# Looking through crystals of four elements for a set effective electron mass

Among 11 crystals of four elements, we look for an effective electron mass of 0.288 mₑ, within 0.020 mₑ. Calculations with r2SCAN in VASP handle one candidate at a time.

For each candidate, the band gap comes from earlier calculations. They are listed below.

| candidate | structure | band gap (eV) |
|---|---|---|
| AlGaIn3P5 | C222_1 | 1.6 |
| CaMg2SbN | P4/mmm | 0.5 |
| AlIn5As2P4 | Pmm2 | 1.0 |
| LiSiBS4 | I-4 | 3.5 |
| CaMnC2O6 | R-3 | 3.4 |
| Hf2SiSnO8 | Cmm2 | 3.7 |
| SrHf2PbO6 | P-6m2 | 3.1 |
| Mg2Zn5CdO8 | Cm | 1.3 |
| Al2Ga2InAs5 | Cm | 1.3 |
| RbNaBeF4 | P6_3 | 7.0 |
| Li2AlInSe4 | I-4 | 2.7 |

Past calculations on crystals of four elements point to a trend. A larger band gap mostly comes with a larger effective electron mass. This guides the choice of candidates. The search opens with RbNaBeF4. Its effective electron mass is 0.622 mₑ. That is too high, so the next candidate should have a smaller band gap. The choice is Hf2SiSnO8, whose band gap is 3.7 eV. It gives 0.644 mₑ. The guide misleads here. The result for Hf2SiSnO8 moved away from the target, showing that the band gap is not everything. We keep going. I need a lower value, so I go to a crystal with a smaller band gap. For Li2AlInSe4, with 2.7 eV, I get 0.297 mₑ. This crystal matches 0.288 mₑ closely enough. The search is over.